The task is to find which of 13 crystals that contain gallium has an effective hole mass of 0.48 mₑ, within 0.07 mₑ. The effective hole mass is calculated with PBE in CP2K 2026.2, one candidate at a time. Before these calculations were made, the structures were relaxed with PBEsol, a different method.

Earlier calculations give the band gap of every candidate. These values are collected in the following table.

| candidate | band gap (eV) |
|---|---|
| AlGa7As5P3 (Pm) | 1.0 |
| AlGaInAs3 (Cm) | 0.6 |
| AlGaInP3 (Imm2) | 1.5 |
| YAlGa2N4 (P3m1) | 2.0 |
| AlGaInN3 (Cc) | 1.8 |
| Al2Ga5InAs8 (Pm) | 0.5 |
| GaTlTeSe (Amm2) | 0.3 |
| GaIn2P3 (Cm) | 0.8 |
| AlGa2AsP2 (Imm2) | 1.6 |
| NbGaO4 (Cmmm) | 1.6 |
| Al5Ga2InSb2As6 (Pm) | 0.6 |
| LaYGa2O6 (Fm-3m) | 2.9 |
| Lu4ScAl2GaO12 (R3) | 3.7 |

Within crystals that contain gallium, earlier results show a larger band gap mostly paired with a larger effective hole mass, and this is what guides the choice here. The search starts with LaYGa2O6. Its effective hole mass is 0.79 mₑ. The result lies above the target. We therefore turn to a crystal with a smaller band gap, namely AlGaInN3 (1.8 eV), and obtain 0.47 mₑ. With this, the crystal that matches the target of 0.48 mₑ has been found.